## Target lattice parameter a of Ga2Cu (P4/mmm): scan in share of Ga replaced by Si

Calculations with MACE at the MACE-MPA-0 level are used to find the share of Ga replaced by Si at which Ga2Cu (P4/mmm) has a lattice parameter a of 2.846 Å ± 0.002 Å. The data set contains runs at 0, 6.25, 12.5 and 25 % and at no other settings.

A first calculation at 6.25 % gives 2.839 Å.

The value is below the target, and the direction of change is not yet known. A second run at 0 % gives 2.847 Å.

That lies within the tolerance, so no further runs are made.